### Searching crystals that contain lithium for a given effective electron mass

Which of 9 crystals that contain lithium has an effective electron mass of 0.345 mₑ, to within 0.020 mₑ? We calculate the effective electron mass for one candidate at a time, using r2SCAN in VASP 6.6.1. We start from what earlier calculations have already established, namely the minimum direct gap of each candidate, given in the table that follows.

| candidate | minimum direct gap (eV) |
|---|---|
| Li2PdH4 (I4/mmm) | 2.3 |
| LiBiTe2 (R-3m) | 1.5 |
| NaLiO2 (P6_3/mmc) | 2.8 |
| LiHF2 (R-3m) | 9.5 |
| LiAuBr2 (R-3m) | 1.7 |
| Li6AsPO8 (P23) | 5.4 |
| Li8SnPbO8 (Amm2) | 2.4 |
| Li2S (Pn-3m) | 3.7 |
| Li3BiO4 (I-42m) | 1.9 |

Earlier results give a useful hint here. For crystals that contain lithium, a larger minimum direct gap mostly goes together with a larger effective electron mass, so we can use the minimum direct gap of each candidate to guide the choice.

The search opens with LiAuBr2, whose effective electron mass is 0.281 mₑ. The value lies below the target, so the next candidate should have a larger minimum direct gap. We take Li2PdH4, with 2.3 eV, and obtain 0.352 mₑ. With this result the search ends, since the crystal matches the target of 0.345 mₑ.